**Li2TaNbO6 (R-3): locating the biaxial strain in the (0001) plane that yields a chosen maximum zone-centre phonon frequency without LO shift**

Using MACE-MPA-0 in MACE 0.3.16, runs on Li2TaNbO6 (R-3) are made at several values of biaxial strain in the (0001) plane until the maximum zone-centre phonon frequency without LO shift comes to 892.1 cm⁻¹, within 1.0 cm⁻¹. No settings other than -1.5, 0, +1.5 and +3 % could be computed in this series.

The first run, at 0 %, gave 883.0 cm⁻¹. As the value is too low and the direction is not yet known, a second point was calculated at +3 %. The result was 869.1 cm⁻¹. A straight line through the last two runs reaches the target at about −2.0 %. The nearest available setting, −1.5 %, gave 891.4 cm⁻¹. The target is thus met within the tolerance, and the search concludes.

All runs mentioned so far are summarised below, in the order they were made.

```
strain (%)  max. phonon at Γ, no LO shift (cm⁻¹)
0                                          883.0
3                                          869.1
−1.5                                       891.4
```